Using GPAW and PBEsol+D3(BJ)+ATM, the volume per atom of 13 crystals that contain oxygen is calculated one candidate at a time until a value of 9.9 Å³ within 0.3 Å³ is found. The table below lists the known mean atomic mass of each candidate.

\begin{tabular}{lrr}
\hline
candidate & structure & mean atomic mass (u) \\
\hline
MgO2 & R-3m & 18.8 \\
SrNbO3 & cubic perovskite & 45.7 \\
CaO & rock salt & 28.0 \\
TiO & Pm-3m & 31.9 \\
Ti2O & CdI2 type & 37.2 \\
SrO & rock salt & 51.8 \\
HfPbO3 & cubic perovskite & 86.7 \\
CuO & Cccm & 39.8 \\
CoO & rock salt & 37.5 \\
SiO2 & rutile & 20.0 \\
CdO2 & CdI2 type & 48.1 \\
NiO & rock salt & 37.3 \\
SnO & P4/nmm & 67.4 \\
\hline
\end{tabular}

A trend is known from earlier results for crystals that contain oxygen: a higher mean atomic mass mostly goes with a larger volume per atom. It is applied here to guide the choice.

The first candidate is Ti2O, with a calculated volume per atom of 11.7 Å³.

With the result too high, CaO is calculated next, as its mean atomic mass of 28.0 u is lower. The value obtained is 13.3 Å³.

The value obtained for CaO moved in the wrong direction, so the mean atomic mass alone does not decide the outcome. Further candidates are calculated. A lower mean atomic mass is sought because the last value is too high. The candidate MgO2 (18.8 u) is taken and gives 9.9 Å³.

This is the crystal that was looked for. The search is concluded after three runs.